Target: a band gap of 0.38 eV for WO3 (ReO3 type), within 0.03 eV. Calculations with RPBE in VASP search over share of W replaced by Mo. All crystal structures had first been relaxed with PBE. The search is limited to runs at 0, 25, 50 and 100 %.

A first calculation at 0 % yields 0.53 eV. The first run used the extreme setting and gave a value that is too high, so only settings on one side remain. The next is 25 %, which gives 0.36 eV. This is within tolerance of the target, 0.38 eV, and the search ends after two runs.